Which of 11 crystals that contain beryllium has a mean nearest-neighbour distance of 1.646 Å, within 0.040 Å? Candidates are calculated one at a time, using PBE in the unnamed code. The table below gives the known mean atomic mass of each candidate.

```
candidate,mean atomic mass (u)
BeO (P4_2/mnm),13
ZnBeTeSe (P3m1),70
BeCdSn2P4 (I-4),60
Be2CdHgS4 (P3m1),57
Be3CoO4 (Amm2),19
Be3HgO4 (I-42m),36
ZnBe3Hg2Te6 (P3m1),105
ZnBe3Te2SeS (Cm),57
BeAl2O4 (P2_1/m),18
BeAlGaO4 (P2_1/m),24
Ti8Mn4BeOs3 (Pm-3m),74
```

For crystals that contain beryllium, mean atomic mass and mean nearest-neighbour distance tend to rise together. Earlier results show a higher mean atomic mass mostly paired with a larger mean nearest-neighbour distance. This steers the choice. The first candidate is BeCdSn2P4. Its mean nearest-neighbour distance comes out at 2.343 Å. The result exceeds the target. So the search moves to a lower mean atomic mass, picking BeO (13 u). The result is 1.627 Å. This is the crystal sought. The search ends.